### MoSn3S8 (R-3m): search over biaxial strain in the (0001) plane for a target volume per atom

Using PBE in GPAW, I vary the biaxial strain in the (0001) plane until the volume per atom of MoSn3S8 (R-3m) is 24.86 Å³ to within 0.07 Å³. Runs are possible at -1.2, 0, +1.2 and +2.4 % and at no other setting.

Run 1 at 0 %: 23.96 Å³.

Result is too low. From physics, stretching a crystal usually gives it more volume. Next I ran +2.4 %, and it gave 24.89 Å³. That matches 24.86 Å³ within tolerance. Done.